Goal: find the biaxial strain in the (100) plane that gives Ce2InCoAg (Pmc2_1) a volume per atom of 22.64 Å³, to within 0.04 Å³. Each run is a PBE calculation in VASP. Calculations exist for -2, -1, 0, +1 and +2 % and for no other settings.

First run: 0 %, giving 22.82 Å³. The current value is too high, and stretching a crystal usually gives it more volume. We therefore try −1 % and get 22.64 Å³. This is within the tolerance, so the search ends.